Using PBEsol in CP2K, we search for the shear strain between [010] and [100] that gives AgMo (Cmmm) a mean nearest-neighbour distance of 2.631 Å, within 0.001 Å. The choice is limited to 0, +0.75, +1.5 and +2.25 %, because runs were possible only at these settings.

At 0 %, the first calculation gives 2.641 Å.

With the first run at the limit of the range and its value too high, only the settings on the far side were left to try. +0.75 % came next and gave 2.631 Å. The result lies close enough to 2.631 Å to count as a match, and the search stopped here.